## A crystal with a chosen density among crystals of space group P4/mmm that contain platinum

We search 11 crystals of space group P4/mmm that contain platinum for one with a density of 15.6 g/cm³ within 0.6 g/cm³, calculating the density with PBEsol in Quantum ESPRESSO for one candidate at a time. The following table gives the mean atomic mass of each candidate, available before the search.

```
candidate  mean atomic mass (u)
K4NiPtH4                   41.4
Al5Pt                      55.0
InPt2Ir                   174.3
PtIrW6                    186.3
FeNi6Pt                    75.4
NiPt2Os                   159.8
MnNi6Pt5                  115.2
InCuPt2                   142.1
LiMgPt6                   150.2
AlNi6Pt                    71.8
Cs2PtCl4                   86.1
```

We rely on earlier results for crystals of space group P4/mmm that contain platinum, in which a higher mean atomic mass mostly accompanies a higher density, to select among the candidates.

1. A first calculation for InPt2Ir gives 18.5 g/cm³.
2. The value exceeds the target, and we choose LiMgPt6, whose mean atomic mass is lower at 150.2 u. It gives 17.3 g/cm³.
3. The straight line through the last two results meets the target at a mean atomic mass of about 116.1 u, so MnNi6Pt5, with 115.2 u, comes next. It gives 15.1 g/cm³.

The result identifies this crystal as the one sought.